We seek, among 12 crystals that contain selenium, a crystal with a formation energy of −0.18 eV/atom. A deviation of 0.03 eV/atom is accepted. Each candidate is calculated separately with PBE+D3(BJ), using SIESTA 5.4.2. The mean atomic mass requires no new calculation. The table shows it for every candidate.

| candidate | structure | mean atomic mass (u) |
|---|---|---|
| In2SeS | R3m | 85.2 |
| Ga4Se3S | Cm | 68.5 |
| Mg7Se6S | Imm2 | 48.3 |
| Sb2Te2Se | R3m | 115.5 |
| Ga3InSe4 | P3m1 | 80.0 |
| AlGaIn2Se6 | P-6m2 | 80.0 |
| Ga2SeS | R3m | 62.6 |
| Al3GaIn4Se4S4 | Pm | 65.9 |
| Al2SeS | R3m | 41.2 |
| GaInSeS | Pm | 73.9 |
| BiAsTe2Se | R3m | 123.6 |
| InSb3Te3Se3 | Pm | 110.0 |

Among crystals that contain selenium, a higher mean atomic mass mostly goes with a higher formation energy. We use this to guide the search.

We begin with Ga4Se3S. The result is −0.64 eV/atom.

The result lies below the target. We therefore turn to a crystal with a higher mean atomic mass: InSb3Te3Se3, at 110.0 u. Its value is −0.25 eV/atom.

On a linear estimate, the target corresponds to a mean atomic mass of about 117.4 u. The nearest remaining candidate is Sb2Te2Se, with a mean atomic mass of 115.5 u. It yields −0.17 eV/atom.

This is the crystal we were looking for.